**Matching a wanted Young's modulus within a set of crystals of space group P-31m that contain oxygen**

In this section, 10 crystals of space group P-31m that contain oxygen were searched for one with a Young's modulus of 144 GPa to within 2 GPa. The runs were made one after another with SevenNet-l3i5 in SevenNet. The volume per atom of each candidate was known from earlier calculations and is listed in the following table.

```
candidate   volume per atom (Å³)
SrSb2O6                   15.048
MgPbSb4O12                13.684
Sc6O                      20.288
AlInCu2O4                 12.083
Y6O                       26.916
CdPbSb4O12                14.371
SrBi2O6                   16.732
ZnPbSb4O12                13.704
SrPbSb4O12                15.168
AlGaCu2O4                 10.757
```

Earlier results for crystals of space group P-31m that contain oxygen had shown that those with a larger volume per atom mostly had a lower Young's modulus, and this guided the choice. The first crystal calculated was SrBi2O6. Its Young's modulus came out at 81 GPa. Too low a value led to AlGaCu2O4, whose volume per atom of 10.757 Å³ was smaller. The calculation gave 166 GPa. By a linear estimate through the last two results, the target lay at a volume per atom of about 12.303 Å³. Of those not yet calculated, AlInCu2O4, at 12.083 Å³, came closest. It gave 143 GPa. This crystal matched the target, and the search was complete after three runs.